The mean nearest-neighbour distance of Zr2SiGeO8 (R3m) is to reach 1.7180 Å within 0.0020 Å. The pressure needed is found by calculations with PET-OMat-S in UPET. Runs are possible only at 0, 1.5, 3 and 6 GPa.

At 0 GPa the value is 1.7347 Å. It is known that pressure usually brings the atoms closer together. With the value too high, this favours 3 GPa, which gives 1.7183 Å. That matches 1.7180 Å within tolerance, and the search stops here, after two runs.